We looked among 10 crystals that contain tantalum for one whose effective hole mass came to 1.99 mₑ, within 0.03 mₑ, calculating one candidate after another with PBE+U in SIESTA. Before these calculations, the crystal structures had been relaxed with PBEsol. Earlier calculations had already given the minimum direct gap of each candidate, as listed below.

```
candidate  structure  minimum direct gap (eV)
Ta3SbO10        Pmm2                      1.7
Ta3NbO10          Pm                      2.7
Li2TaVO6         R-3                      1.8
Ta3SbO10        P4mm                      1.6
Li2TaSbO6        R-3                      3.3
TaSbO5          P2/m                      1.2
Li2TaAsO6        R-3                      3.1
Li2TaNbO6        R-3                      3.0
Ta3VO10         P4mm                      0.3
Ta3VO10           Pm                      1.8
```

Among crystals that contain tantalum, a larger minimum direct gap had mostly gone together with a larger effective hole mass in earlier results. The search made use of this. The first candidate was TaSbO5, with an effective hole mass of 1.59 mₑ. Too low, and the search moved to a larger minimum direct gap, choosing Li2TaVO6 (1.8 eV), which gave 1.87 mₑ. The value was too low, pointing to a larger minimum direct gap. The next candidate, Ta3NbO10 with 2.7 eV, gave 1.99 mₑ. That was close enough to 1.99 mₑ, so this crystal was the one the search had been looking for. It took three runs.